The aim is to find the strain along [001] under uniaxial stress that brings the transverse strain of GeO2 (rutile) to -0.558 %, to within 0.050 %. Calculations use PBEsol in Quantum ESPRESSO 7.5. Runs can only be done at -1.5, -0.75, +0.75 and +1.5 %.

The first run, at -1.5 %, gives 0.553 %.

It is known that a crystal that is stretched in one direction usually shrinks across it. As the current value is too high, the search moves to +0.75 % and obtains -0.271 %.

Drawing a straight line through the last two points puts the target near +1.53 %. We run the closest available setting, +1.5 %, and get -0.536 %.

This lies within the tolerance of the target, so the search ends after three runs.